Selecting one of the films with (11-20) faces that contain arsenic by its electron affinity

Which of 16 films with (11-20) faces that contain arsenic has an electron affinity of 3.406 eV, within 0.060 eV? We calculate the electron affinity with HSE06 in VASP 6.6.1, one candidate at a time. Geometry: relaxed with PBE before the calculations shown here.

Here is the band gap for each candidate, taken from earlier calculations.

```
candidate	crystal structure	film	band gap (eV)
GaIn2SbAs2(11-20)	P3m1	4.4 Å	1.94
Ga2In2AsPN2(11-20)	–	8 Å, P at the surface	1.19
Al3As2P(11-20)	P3m1	4.0 Å	2.79
AlAs(11-20)	wurtzite	4.0 Å	2.74
CaGa2As2(11-20)	R-3m	4.0 Å	1.67
AlGa2As3(11-20)	P3m1	8.1 Å	1.76
In4SbAsP2(11-20)	–	9 Å, As at the surface	1.40
Cd2AsCl(11-20)	P3m1	9.0 Å	1.45
In2SbAs(11-20)	R3m	9.1 Å	1.22
GaIn2Sb2As(11-20)	P3m1	9.0 Å	1.35
Ga2In2AsP3(11-20)	R3m	8.2 Å	1.99
Al2AsP(11-20)	P3m1	7.9 Å	2.51
Ga3SbAs2(11-20)	P3m1	8.4 Å	1.49
Al2BAs3(11-20)	P3m1	7.7 Å	1.52
Li2Zn2AsP(11-20)	R3m	8.3 Å	1.94
Al4AsP3(11-20)	R3m	3.9 Å	2.95
```

Earlier results for films with (11-20) faces that contain arsenic give a useful rule. A larger band gap mostly comes with a smaller electron affinity. So the band gap guides the choice.

We start with In2SbAs(11-20). The result is 3.873 eV. The result is above the target. Next: a crystal with a larger band gap, namely AlGa2As3(11-20) (1.76 eV). Result: 3.787 eV. Too high. We move to a larger band gap and pick Ga2In2AsP3(11-20), whose band gap is 1.99 eV. This gives 3.615 eV. Above the target. Next candidate: Al2AsP(11-20), with a larger band gap of 2.51 eV. Result: 3.608 eV. Since the result is too high, we choose a crystal with a larger band gap. This is AlAs(11-20), at 2.74 eV. Its result is 3.441 eV. This meets the target. AlAs(11-20) gives 3.441 eV. The search took five runs.